The aim is to identify one of 10 crystals of space group P6_3/mmc that contain aluminium with an elastic constant C33 of 133.72 GPa, accurate to 10.00 GPa, and PET-MAD-S 1.6 calculations in UPET are carried out candidate by candidate. Previous calculations have established the mean nearest-neighbour distance for each candidate, and the table that follows gathers these results.

| candidate | mean nearest-neighbour distance (Å) |
|---|---|
| Al | 2.82 |
| TiAlMo2C2 | 2.24 |
| Ti3AlGe2 | 2.58 |
| AlInS3 | 2.43 |
| TiNb2AlC2 | 2.28 |
| Ti2Al3C4 | 2.04 |
| LuAl3C3 | 2.08 |
| AlW3C2 | 2.23 |
| Zr4AlN3 | 2.37 |
| AlW2N | 2.32 |

Earlier results for crystals of space group P6_3/mmc that contain aluminium point to a common trend: where the mean nearest-neighbour distance is larger, the elastic constant C33 is mostly lower. This relation guided the choice of candidates. Beginning with AlInS3, one obtains an elastic constant C33 of 163.78 GPa. The value lies above the target, which points to a candidate whose mean nearest-neighbour distance is larger. For Ti3AlGe2, with 2.58 Å, the result is 153.32 GPa. Too high a result leads next to Al, whose mean nearest-neighbour distance of 2.82 Å is larger, and the calculation gives 137.24 GPa. This crystal is therefore the one that was sought, and the search ended there.